Which of 10 crystals that contain sulfur has a Debye temperature of 168 K, within 10 K? The Debye temperature is calculated with PBEsol in VASP 6.6.1, one candidate at a time.

The mean atomic mass of each candidate is already known:

| candidate | mean atomic mass (u) |
|---|---|
| Ca3SiS (Imma) | 36.1 |
| Zn2BeSeS2 (I-4m2) | 47.1 |
| ZnCd3Te3S (Amm2) | 102.2 |
| Zn5TeSe2S2 (Imm2) | 67.7 |
| PtSnS4 (P2/m) | 73.7 |
| MgZn3Se2S2 (Cmm2) | 55.3 |
| Be6TeS5 (Cm) | 28.5 |
| Ba3PbS4 (Pm-3m) | 93.4 |
| Hg4Se3S (P3m1) | 133.9 |
| CuBSeS (I2_12_12_1) | 46.3 |

The search is guided by a trend seen in earlier results for crystals that contain sulfur: where the mean atomic mass is higher, the Debye temperature is mostly lower. First comes PtSnS4. Its Debye temperature is 249 K. Since the value lies above the target, Ba3PbS4 is chosen next for its higher mean atomic mass of 93.4 u. It yields 240 K. The result is too high. A crystal with a higher mean atomic mass follows, ZnCd3Te3S at 102.2 u, and gives 175 K. This is the crystal that was looked for, and the search stops here.